This entry searches 10 crystals that contain oxygen for a maximum zone-centre phonon frequency without LO shift of 739.7 cm⁻¹, within 7.0 cm⁻¹. Each candidate is calculated in turn with LDA+U in the unnamed code. The volumes per atom of the candidates come from earlier calculations. They are as follows.

```
candidate	volume per atom (Å³)
SnSiO4 (Cmmm)	9.68
Li2O (Pn-3m)	11.25
ZrSiO4 (Cmmm)	10.05
La2MgSiO6 (R-3)	10.62
La2MgTiO6 (R-3)	11.66
Ag2O (Pn-3m)	16.62
YAgO2 (P6_3/mmc)	15.66
La2MgHfO6 (R-3)	12.50
YCuO2 (P6_3/mmc)	14.74
TiO2 (P4_2/mnm)	10.20
```

Earlier data on crystals that contain oxygen link the volume per atom to the maximum zone-centre phonon frequency without LO shift. A larger volume per atom there mostly means a lower maximum zone-centre phonon frequency without LO shift. This directs the search.

The first run is for TiO2. Its maximum zone-centre phonon frequency without LO shift is 814.2 cm⁻¹.

Above the target. The search turns to La2MgHfO6, whose volume per atom is 12.50 Å³, a larger value. Its result is 728.9 cm⁻¹.

Linear estimate from the last two results: volume per atom of about 12.21 Å³. Nearest remaining candidate: La2MgTiO6, at 11.66 Å³. Result: 740.0 cm⁻¹.

The crystal meets the target. No further candidates are needed.